We want the biaxial strain in the (0001) plane that brings the in-plane stress of Ta5N6 (P6_3/mcm) to 6.436 GPa, with a tolerance of 0.900 GPa. To find it, we run calculations with PET-MAD-S 1.6 in UPET at several settings. Keep in mind that results can be obtained for -2, -1, +1 and +2 % only, so those are the settings we can check.

At +2 %, the first calculation gives 9.120 GPa. The current value is too high, and more stretching needs more tensile stress. Both together point to -1 % as the next setting. Running it gives -5.177 GPa. From the last two results, a straight line suggests about +1.4 %. So we try +1 %, the nearest available setting. The result is 4.743 GPa. The search ends without a match. The target of 6.436 GPa falls between +1 % and +2 %, two neighbouring settings, and neither is close enough. The better of them is +1 %, at 4.743 GPa. A straight line between their results crosses the target at about +1.4 %.